The share of Ge replaced by C at which Si4Ge5Sn (Imm2) reaches a given lattice parameter c

Using GFN1-xTB in tblite 0.8.0, we look for the share of Ge replaced by C that gives Si4Ge5Sn (Imm2) a lattice parameter c of 5.30 Å, within 0.06 Å. We are restricted to the settings 0, 40, 60 and 100 %, since these are the only ones for which calculations can be run.

Starting at 60 %, we find 4.97 Å. The value is too low. Since one run alone does not show which way to go, we make a second at 0 %, which gives 5.75 Å. By a linear estimate from the two latest runs the target lies at about 35 %, so the next run is made at 40 %, the nearest setting available. It gives 5.26 Å. This lies within the tolerance of the target, so the search ends after three runs.